Task: among 10 crystals that contain gallium, find one with a density of states near the Fermi level of 0.394 states/eV per atom, within 0.020 states/eV per atom. Each candidate is calculated in turn with optB88-vdW in VASP 6.6.1. The structures come from an earlier relaxation with PBE+D3(BJ).

For every candidate, the mean atomic mass is already available:

| candidate | mean atomic mass (u) |
|---|---|
| GaCuSeS (P-6m2) | 61 |
| GaAgSeS (P3m1) | 72 |
| Ga2Ag2Se3S (P3m1) | 78 |
| VGaSe2S2 (P-6m2) | 57 |
| Ga2Au2Se3S (P3m1) | 100 |
| GaCuSb2Te5 (P3m1) | 113 |
| LiGaSeS (P-6m2) | 47 |
| KGaSeS (P3m1) | 55 |
| GaAuSeS (P-6m2) | 94 |
| GaAuSeS (R3m) | 94 |

Earlier results for crystals that contain gallium show that a higher mean atomic mass mostly goes with a lower density of states near the Fermi level. We use this to choose.

GaAuSeS (R3m) is calculated first. Its density of states near the Fermi level is 0.192 states/eV per atom. That is too low. So a crystal with a lower mean atomic mass is next: GaAgSeS, with 72 u. It gives 0.400 states/eV per atom. This crystal matches the target. The search ends.